In this example we search among 10 crystals of space group P-3m1. The goal is a net spin moment per atom of 1.75 μB, within 0.05 μB. We run WC calculations in GPAW, one candidate after another. Before these calculations, the structures were relaxed. The method used for that step was PBEsol.

For each candidate, the density of states near the Fermi level has been calculated before. These values are collected below.

| candidate | DOS within 0.2 eV of the Fermi level (states/eV per atom) |
|---|---|
| Fe2Co3Pt | 0.93 |
| CaMn2Sb2 | 1.03 |
| Ta2CrC3 | 0.38 |
| MnCoTe2 | 0.77 |
| MnHgTe2 | 0.49 |
| NbMnP2 | 0.56 |
| VMnP2 | 0.74 |
| MnFe2 | 1.16 |
| MnCdTe2 | 0.45 |
| MnZnTe2 | 0.55 |

For crystals of space group P-3m1, a higher density of states near the Fermi level mostly goes with a larger net spin moment per atom. Earlier results show this. It helps us pick the next candidate. We start with MnZnTe2. The calculation gives 1.12 μB. The result is below what we want. We turn to Fe2Co3Pt, which has a higher density of states near the Fermi level of 0.93 states/eV per atom. Its calculation gives 1.72 μB. So this crystal matches the target of 1.75 μB. We can stop the search now.